We search 9 point defects in crystals that contain selenium for one whose change in volume per atom equals -3.760 % within 0.200 %. Each candidate requires a calculation with r2SCAN+D3(BJ), carried out in GPAW 26.7.0.

For each candidate, the distance to the site's neighbours has already been calculated. These values are collected in the following table.

```
candidate   crystal structure                                           defect  mean distance to neighbours (Å)
GaInSe2                P6_3mc  25% P, −1.5% biaxial strain in the (0001) plane                           2.3010
In4Se3S                  P3m1                                         16.7% Br                           2.9202
PtSe2               CdI2 type                       Te-doped, cell of 27 atoms                           2.7480
Ga4Se3S                    Pm                       As-doped, cell of 32 atoms                           2.3978
Sn2SeS3                  P3m1                                         12.5% Al                           2.5264
Ta2W2TeSe7                 Cm                        I-doped, cell of 24 atoms                           2.7937
WSnSeS3                  P3m1                        P-doped, cell of 24 atoms                           2.4384
GaIn3Se2S2                 Pm                                           25% Br                           2.8533
Sb4Se3S3               P2_1/m                                         12.5% Cd                           2.7805
```

For point defects in crystals that contain selenium, earlier results indicate that a larger distance to the site's neighbours mostly goes with a larger change in volume per atom, and the choice of candidates is guided by this.

The search opens with Sb4Se3S3 with 12.5% Cd. Its change in volume per atom is -2.071 %.

The result exceeds the target. The next candidate therefore has a smaller distance to the site's neighbours: Sn2SeS3 with 12.5% Al (2.5264 Å), which gives -1.859 %.

Against expectation, the result for Sn2SeS3 with 12.5% Al is further from the target than before. Other factors besides the distance to the site's neighbours must play a role. We continue. Since the value lies above the target, As-doped Ga4Se3S follows, with its smaller distance to the site's neighbours of 2.3978 Å. It yields -1.007 %.

The result for As-doped Ga4Se3S moved away from the target, against the rule of thumb, so the distance to the site's neighbours is not all that counts. The search continues. Since the value lies above the target, GaInSe2 with 25% P follows, with its smaller distance to the site's neighbours of 2.3010 Å. It yields -3.770 %.

This agrees with the target of -3.760 % within the tolerance, which identifies the crystal sought after four runs.